Mg2Zn5CdSe8 (R3m): the biaxial strain in the (0001) plane that gives a wanted density

Question: which biaxial strain in the (0001) plane gives Mg2Zn5CdSe8 (R3m) a density of 4.684 g/cm³, to within 0.010 g/cm³? Runs with VASP at the PBE level settle it. Runs are available only at -3, -2, -1 and 0 %.

A first calculation at 0 % yields 4.619 g/cm³. -2 % is run next, because the value is too low and stretching a crystal usually lowers its density. It gives 4.745 g/cm³. A straight line through the last two runs reaches the target near -1.0 %. The nearest available setting, -1 %, gives 4.681 g/cm³. That is within tolerance, so no further run is needed. The search took three runs.

All runs, in the order made:

```
strain (%)  density (g/cm³)
0                     4.619
-2                    4.745
-1                    4.681
```